At what pressure does KCl (rock salt) reach a density of 2.16 g/cm³, within 0.02 g/cm³? Calculations with r2SCAN in VASP 6.6.1 can answer that, as follows. Of all the settings one might want, only 0, 1, 2, 3 and 4 GPa can actually be computed.

The first run, at 0 GPa, gives 1.99 g/cm³. Here it helps to recall that pressure raises the density. The value is currently too low, so the next run uses 2 GPa and gives 2.16 g/cm³. This result is close enough to 2.16 g/cm³, and the search ends after two runs.